## Finding a target band gap among crystals with the spinel structure

You wanted to know which of the 8 crystals with the spinel structure has a band gap of 3.99 eV, within 0.07 eV. Since the band gap has to be calculated for one candidate at a time, I ran them one after another with mBJ in VASP. The geometries come from an earlier relaxation with r2SCAN, not from these calculations. The mean atomic mass, which did not need calculating, is given for each candidate in the table below.

| candidate | mean atomic mass (u) |
|---|---|
| Ga2CdS4 | 54 |
| GeNi2O4 | 36 |
| MnAl2O4 | 25 |
| MgSc2Se4 | 61 |
| MgSc2S4 | 35 |
| CoRh2O4 | 47 |
| Sc2ZnSe4 | 67 |
| Sc2ZnS4 | 41 |

For crystals with the spinel structure, earlier results show the mean atomic mass and band gap mostly move in opposite directions: where the mean atomic mass is higher, the band gap is mostly smaller. That guided the choice. The search began with Ga2CdS4, at 2.74 eV. The value fell short, so I went on to GeNi2O4, whose mean atomic mass of 36 u is lower. It came out at 3.43 eV. To bring the value up, the next candidate needed a lower mean atomic mass, so I took MnAl2O4 (25 u), which gave 4.02 eV. This is therefore the crystal the search was meant to find, reached after three runs.